At which pressure does the minimum optical phonon frequency of GaIn3TeSe3 (P3m1) reach 19.48 cm⁻¹, within 0.50 cm⁻¹? To answer this I ran calculations with PBE+D3(BJ) in VASP. The calculations can only be carried out at 0, 0.5, 1 and 2 GPa, so the answer is limited to these settings.

A first run at 0 GPa gave a value of 13.15 cm⁻¹. 1 GPa was tried next, because the first run, made at the end of the range of settings, gave a value that was too low and left candidates on one side only. It gave 19.14 cm⁻¹. As this is within the tolerance, no further runs were needed. The search took two runs in total.